### Matching the minimum optical phonon frequency of NaScO2 (R-3m) to a goal through the biaxial strain in the (0001) plane

The question here is at which biaxial strain in the (0001) plane the minimum optical phonon frequency of NaScO2 (R-3m) reaches 161.4 cm⁻¹, within 0.9 cm⁻¹. We answer it with PBEsol calculations in VASP 6.6.1. The available settings are limited to 0, +1.5, +3 and +4.5 %.

The first calculation is done at 0 %. It comes out at 166.4 cm⁻¹. The first run already used a setting at one end of the range, and its result came out too high. That leaves only the settings on one side, so the next run uses +1.5 %, which gives 160.9 cm⁻¹. This is close enough to the target, and no further runs are needed. By interpolation between the runs, the setting for exactly 161.4 cm⁻¹ is close to +1.36 %.